**A crystal with a chosen longitudinal speed of sound from among crystals of space group Fd-3m**

We seek, among 15 crystals of space group Fd-3m, a crystal with a longitudinal speed of sound of 7.37 km/s to within 0.10 km/s. Each candidate is calculated in turn with PET-MAD-S 1.6, using UPET 0.3.1.

The table below lists the mean atomic mass, already known, for each of the candidates.

| candidate | mean atomic mass (u) |
|---|---|
| TiS2 | 37.3 |
| SnS2 | 60.9 |
| Pb2SeS | 131.4 |
| HfS2 | 80.9 |
| Al3Te4 | 84.5 |
| SnSe2 | 92.2 |
| TaNbC2 | 74.5 |
| Al3S4 | 29.9 |
| LiGa | 38.3 |
| SrSnSe2 | 91.1 |
| LiAl | 17.0 |
| ZrNbN2 | 53.0 |
| WS2 | 82.7 |
| Nb | 92.9 |
| CaMgS2 | 32.1 |

Earlier results for crystals of space group Fd-3m show that those with a higher mean atomic mass mostly have a lower longitudinal speed of sound. This guides the choice among the candidates.

We begin with Nb, for which the calculation gives 5.04 km/s.

This is too low, so a crystal with a lower mean atomic mass comes next: LiGa, whose mean atomic mass is 38.3 u. It gives 4.81 km/s.

The result for LiGa has moved away from the target, against the rule of thumb, so the mean atomic mass cannot be all that counts. The search nevertheless goes on. Since the result falls short of the target, we turn to a lower mean atomic mass and take LiAl, with 17.0 u, which gives 7.39 km/s.

That agrees with 7.37 km/s within the tolerance, so this crystal is the one we were looking for.